Sr2NiMoO6 (Fm-3m): the pressure that gives a shortest interatomic distance of 1.857 Å within 0.003 Å is sought. Each run uses PBEsol in the unnamed code. Only -2, 0, 4.2, 9, 18 and 30 GPa are open for calculation.

Run 1: 0 GPa, result 1.909 Å.

Current result: too high. Because pressure usually brings the atoms closer together, 9 GPa is the setting to try next. The run gives 1.890 Å.

A straight line through the last two runs reaches the target near 24.6 GPa. Nearest available setting 30 GPa gives 1.856 Å.

The target is met within tolerance after three runs. No further runs.